Finding a given band gap among crystals that contain selenium

Which of 9 crystals that contain selenium has a band gap of 3.45 eV within 0.05 eV? Candidates calculated in turn with HSE06@PBE using GPAW. Geometry from a prior relaxation with PBE. Mean atomic mass of each candidate, already known:

\begin{tabular}{lr}
\hline
candidate & mean atomic mass (u) \\
\hline
ZnCd2TeSe2 (Imm2) & 95.96 \\
Zn4Te2SeS (P3m1) & 78.47 \\
Ba2TaBiSe6 (Fm-3m) & 113.84 \\
Cd3Se2S (Cc) & 87.87 \\
K2ZrZnSe4 (F-43m) & 68.84 \\
Cd3SeS2 (P3m1) & 80.05 \\
MgSe (wurtzite) & 51.64 \\
Zn2SeS (P6\_3mc) & 60.45 \\
Sr3GeSe (P3m1) & 82.89 \\
\hline
\end{tabular}

Guide for the search: in earlier results for crystals that contain selenium, band gap mostly falls as mean atomic mass rises, a higher mean atomic mass going with a smaller band gap.

Began with K2ZrZnSe4, which gives 2.01 eV. Below target, so lower mean atomic mass next: MgSe, mean atomic mass 51.64 u, gives 3.44 eV. This crystal fits. No further candidates checked.